With PBEsol in GPAW 26.7.0, the ionisation energy of 12 films that contain aluminium is calculated in turn to find one within 0.04 eV of 5.50 eV. The structures were relaxed beforehand with PBE. The band gap of the candidates, taken from earlier calculations, is listed below.

```
candidate           crystal structure                     film  band gap (eV)
AlBiO3(11-20)                     R3c                   10.8 Å            2.3
Al10Ga5Sb6As9(100)                  –  10 Å, Sb at the surface            0.3
Al3In2N5(11-20)                     –   8 Å, In at the surface            0.9
Al4GaP5(100)                      I-4                   13.1 Å            0.9
AlInSbAs(11-20)                   R3m                    4.4 Å            1.4
Al4GaAs2P3(100)                  Imm2                    7.9 Å            1.3
GaAlN2(010)                    Pmc2_1                   11.0 Å            2.1
Al5Sb2As3(110)                      –  10 Å, Sb at the surface            0.2
Al2AsP(010)                        Cm                   17.9 Å            1.0
AlSb(110)                 zinc blende                   17.6 Å            0.7
ScAlInN3(100)                       –  10 Å, Sc at the surface            1.4
Al2O3(0001)                      R-3c                    8.7 Å            4.7
```

In earlier results for films that contain aluminium, band gap and ionisation energy mostly rise together, a larger band gap coming with a higher ionisation energy. The next candidate is chosen accordingly.

For Al4GaAs2P3(100), the first candidate, the ionisation energy is 5.55 eV. This is more than the target, which points toward a smaller band gap. Al2AsP(010), with 1.0 eV, gives 5.51 eV. That meets the target of 5.50 eV, and the search stops after two runs.